This section describes a search among 8 crystals of space group P-43m for an effective hole mass of 0.8 mₑ, with a tolerance of 0.1 mₑ. Calculations are performed with rSCAN in GPAW, one candidate at a time. Values of band gap from earlier calculations are given for each candidate in the following table.

```
candidate	band gap (eV)
Na2Zn3Te4	1.4
TaCu3Te4	1.3
Ge3C5	1.3
TaCu3S4	2.1
Cd4H5F3	1.3
KLi7O4	4.5
Li7AgO4	2.9
TaCu3Se4	1.8
```

Among crystals of space group P-43m, earlier results show that the effective hole mass is mostly larger where the band gap is larger. The candidates are chosen with this in mind.

For TaCu3Te4, the first candidate, the calculated effective hole mass is 0.4 mₑ. A larger band gap is sought in the next candidate because the last result lies below the target. This leads to TaCu3Se4, with 1.8 eV, which gives 0.6 mₑ. Drawing a straight line through the last two points, the target should sit near a band gap of 2.3 eV. TaCu3S4 is nearest among those left, with 2.1 eV, and comes out at 0.8 mₑ. This is within the tolerance around the target of 0.8 mₑ, so this crystal is the one sought. The search is ended after three runs.